At which share of O replaced by P does the lattice parameter b of Ta2O5 (Cmmm) reach 13.842 Å, within 0.100 Å? We answer this with SevenNet-l3i5 calculations in SevenNet 0.13.0. We can only run the calculations at 0, 5, 10 and 20 %.

A first calculation at 0 % returns 13.135 Å.

The first run used an end setting and gave a value that was too low. Only settings on one side remain. The next is 10 %, which gives 14.442 Å.

From the last two runs, a straight line hits the target at roughly 5.4 %. At 5 %, the closest setting, the result is 13.910 Å.

This is within the tolerance, so the search ends.